### Screen of crystals that contain oxygen by band gap

For 12 crystals that contain oxygen, the question is which one has a band gap of 1.01 eV, give or take 0.20 eV. The band gap of each candidate is calculated in turn with PBEsol in Quantum ESPRESSO 7.5.

Listed below is the formation energy of the candidates, as found in earlier calculations.

| candidate | structure | formation energy (eV/atom) |
|---|---|---|
| ZrTiPb2O6 | Imm2 | -2.452 |
| CdO | R3m | -1.003 |
| ZrTiPb2O6 | I4mm | -2.452 |
| Mg3Sn2O5 | I4/mmm | -1.893 |
| MgZn4O5 | P6_3mc | -1.712 |
| MgGa4CdO8 | F-43m | -1.958 |
| Hf2WMoO10 | Cm | -2.617 |
| MnP2O6 | P-31m | -1.981 |
| Li2CrO2 | P-3m1 | -1.501 |
| Al2O3 | Cmc2_1 | -2.975 |
| AlGaB2O6 | R-3 | -2.509 |
| CaMgTi2O6 | Imm2 | -3.096 |

Among crystals that contain oxygen, a higher formation energy has mostly gone with a smaller band gap in earlier results, and the search uses this as a guide.

Starting with Li2CrO2, the calculation gives 0.00 eV. With the result too low, Mg3Sn2O5 follows, having a lower formation energy of -1.893 eV/atom. It gives 1.01 eV. This crystal is the one that was looked for, found after two runs.